Selecting from crystals of four elements by effective electron mass

Among 14 crystals of four elements, one with an effective electron mass of 1.193 mₑ, within 0.080 mₑ, is sought. The effective electron mass is obtained with rVV10 in the unnamed code, one candidate per run.

For each candidate, the minimum direct gap from earlier calculations is given below.

```
candidate   structure  minimum direct gap (eV)
H4CSN2         P2_1/c                    4.071
MgHfGe2O5        P3m1                    1.030
AlGaB2N4         Pmm2                    2.393
GeBi2Sb2S7       P3m1                    0.465
Ba2TaBiO6        Pmm2                    2.283
SnH9C3I        P2_1/m                    3.583
GeBiSb3S7        P3m1                    0.431
H2C4NO         P2_1/c                    2.978
As2TeH4C       P2_1/c                    1.112
H5C5N3O           P-1                    2.292
MgZn2Sn3O6       P3m1                    0.931
AlBPN           P-6m2                    0.832
ScPbPCl2        P-6m2                    0.859
GaInBN3          Amm2                    0.390
```

The choice is guided by earlier results for crystals of four elements: a larger effective electron mass is mostly found where the minimum direct gap is larger.

For the first candidate, GeBiSb3S7, the effective electron mass comes out as 0.211 mₑ.

The value falls short of the target, so the search moves to a larger minimum direct gap. Ba2TaBiO6, at 2.283 eV, gives 1.137 mₑ.

This crystal meets the target, which ends the search.